# Minimum direct gap across films with (010) faces that contain nitrogen: progress toward a match

We have been working through 9 films with (010) faces that contain nitrogen to find one with a minimum direct gap of 0.277 eV, within 0.060 eV, by calculating the minimum direct gap of each candidate in turn with r2SCAN+D3(BJ) in the unnamed plane-wave code.

As a starting point, the mean nearest-neighbour distance of each candidate, obtained in earlier calculations, is given in the table below.

```
candidate,crystal structure,film,mean nearest-neighbour distance (Å)
SiGeSnN4(010),P2_1/m,7.8 Å,1.77
Si6P2N4O3(010),–,"8 Å, P at the surface",1.70
Lu3InN4(010),C2/m,8.3 Å,2.22
Sc4AlGaN6(010),C2/m,9.2 Å,2.05
Si6Sb2N4O3(010),–,"8 Å, Sb at the surface",1.75
In5AsP3N(010),Imm2,6.1 Å,2.43
Si6As2N4O3(010),–,"8 Å, As at the surface",1.71
Si2N2O(010),–,"8 Å, N at the surface",1.64
YGaIn2N4(010),Cm,7.1 Å,2.01
```

The selection was guided by the trend seen earlier for films with (010) faces that contain nitrogen, in which a larger mean nearest-neighbour distance mostly comes with a smaller minimum direct gap.

We began with Si2N2O(010) and obtained a minimum direct gap of 3.672 eV. The result was too high. We therefore chose a candidate with a larger mean nearest-neighbour distance, In5AsP3N(010) with 2.43 Å, and obtained 0.273 eV. With this result the sought crystal had been found, and no further candidates were examined.